Target: a band gap of 1.2 eV, within 0.1 eV. The candidates are 9 crystals that contain indium. We run optB88-vdW calculations in CP2K, one crystal after another. Structure relaxation was done separately, with PBEsol. The table below gives the known mean atomic mass of each candidate.

```
candidate     structure  mean atomic mass (u)
In2Te              C2/m                   119
Al5InSb6           P31m                    82
In2O3              R-3c                    56
GaInTeSe           P4mm                    98
GaInS3              R3c                    56
InGaZnO4            R3m                    45
In3AuPd4          P-6m2                   121
Sc2Al2GaInN6         C2                    34
Al2InP3           I-4m2                    44
```

For crystals that contain indium, earlier results link mean atomic mass and band gap. As the mean atomic mass rises, the band gap usually falls. The choice follows that link. Candidate 1 is GaInS3. It gives 0.3 eV. The result is below the target. The next candidate should have a lower mean atomic mass. We take Sc2Al2GaInN6, whose mean atomic mass is 34 u, and get 1.8 eV. A straight line through the last two points hits the target near a mean atomic mass of 43 u. The best remaining match is Al2InP3, at 44 u. Its result is 1.7 eV. Since the value is too high, we look for a higher mean atomic mass. InGaZnO4 has 45 u. It gives 1.2 eV. The result is close enough to the target. So this crystal is the one we wanted.